## Adjusting the strain along [001] under uniaxial stress to reach a required volume per atom of ZrHfNb2O8 (P2/m)

At which strain along [001] under uniaxial stress does the volume per atom of ZrHfNb2O8 (P2/m) come to 10.94 Å³, within 0.01 Å³? This was determined from PET-OMat-S calculations in UPET 0.3.1. Runs can only be performed at the following settings: -1.6, -0.8, 0, +0.8 and +1.6 %.

The initial run was done at +0.8 % and yields 10.90 Å³.

The value so far is too low. Since stretching a crystal usually gives it more volume, the next run uses +1.6 %, which gives 10.94 Å³.

With this, the tolerance is satisfied and the search was stopped.